Searching among sheets that contain bismuth for a chosen ionisation energy

We want to find, among 9 sheets that contain bismuth, one whose ionisation energy is 5.27 eV to within 0.03 eV. Each candidate is calculated in turn with r2SCAN+D3(BJ) in VASP. Earlier calculations give the band gap for every candidate, as listed in the following table.

```
candidate            form  band gap (eV)
AgBiP2Se6        2 layers            1.8
BiSbS2I2         2 layers            1.9
BiBrO            2 layers            2.7
Bi3SbTe6     single layer            1.1
Bi4Sb2Te9    single layer            1.0
Bi2Te3           3 layers            0.8
BiSb3Te2Se4  single layer            1.1
BiSbTe2Se        3 layers            0.6
SrBiS2F          2 layers            0.9
```

Earlier results for sheets that contain bismuth show that those with a larger band gap mostly have a higher ionisation energy. This guides the choice of the next candidate. The first candidate is BiBrO, and its ionisation energy comes out as 7.44 eV. Since the result is too high, we move to BiSbTe2Se, whose band gap of 0.6 eV is smaller. Its result is 5.02 eV. A linear estimate from the last two results suggests a band gap near 0.8 eV. The closest remaining candidate is Bi2Te3, at 0.8 eV, which yields 5.20 eV. Joining the two most recent results by a straight line, the target should lie at a band gap of roughly 0.9 eV. We therefore try SrBiS2F (0.9 eV) and obtain 5.28 eV. This is the crystal we wanted, and the search ended after four runs.